The task is to find a pressure for SrZrSe3 (P6_3/mmc). At that pressure, the mean nearest-neighbour distance should be 2.844 Å, within 0.001 Å. Calculations with PET-OMat-S in UPET 0.3.1 answer this. The settings at which a calculation may be performed are restricted to 0, 0.5, 1, 1.5 and 2 GPa.

Start at 1.5 GPa. The result is 2.849 Å.
So far the result was too high. It is known that pressure usually brings the atoms closer together. That pointed to 2 GPa as the next setting. The run gave 2.844 Å.
The target is 2.844 Å, and this is within the tolerance. We stop here.